Which of 14 films that contain zirconium has a density of states near the Fermi level of 0.16 states/eV per atom, within 0.04 states/eV per atom? The density of states near the Fermi level is calculated with PBE in GPAW 26.7.0, one candidate at a time. Earlier calculations give the mean nearest-neighbour distance of each candidate, listed in the table below.

| candidate | crystal structure | film | mean nearest-neighbour distance (Å) |
|---|---|---|---|
| ZrNiGe2(100) | Pmn2_1 | 3.9 Å | 2.5131 |
| ZrMoN2(11-20) | P-6m2 | 3.7 Å | 2.0428 |
| ZrHfNiP(010) | P2_1/m | 5.4 Å | 2.4576 |
| Zr2SiGe(010) | P2_1/m | 5.8 Å | 2.5985 |
| ZrTiC2(001) | – | 9 Å, Zr at the surface | 2.1558 |
| Zr2Ni(101) | I4/mcm | 10.2 Å | 2.6393 |
| ZrC(001) | rock salt | 18.8 Å | 2.3117 |
| ZrTi2Si3(010) | – | 13 Å, Zr at the surface | 2.6417 |
| ZrGa3(100) | I4/mmm | 5.9 Å | 2.7603 |
| ZrTe(100) | Pnma | 14.8 Å | 2.9061 |
| ZrTiGe2(010) | Amm2 | 5.8 Å | 2.6931 |
| ZrSi(010) | Pnma | 3.8 Å | 2.5686 |
| Zr9Si4C2(100) | – | 11 Å, C at the surface | 2.4217 |
| YZr2Cu3(110) | – | 7 Å, Zr at the surface | 2.8263 |

For films that contain zirconium, the mean nearest-neighbour distance and the density of states near the Fermi level mostly rise together in earlier results, with a larger mean nearest-neighbour distance going with a higher density of states near the Fermi level. The choice below follows this.

We start with ZrTi2Si3(010). Its density of states near the Fermi level comes out as 0.66 states/eV per atom.

Too high. A smaller mean nearest-neighbour distance is needed, so ZrC(001) (2.3117 Å) is next, giving 0.14 states/eV per atom.

The search among the candidates therefore ends with this crystal, whose result lies within the tolerance.